This protocol describes a search for the biaxial strain in the (0001) plane at which the volume per atom of Si2GeSn (P31m) equals 24.49 Å³ within 0.05 Å³. All runs use GFN1-xTB in tblite. For this question, only the settings -3, -2, -1 and 0 % are open to us in the runs.

We start at -2 % and obtain 24.18 Å³.

Known from physics: stretching a crystal usually gives it more volume. With the current value too low, the search moves to -1 % and obtains 24.49 Å³. This lies within the tolerance around the target of 24.49 Å³, so the search ends after two runs.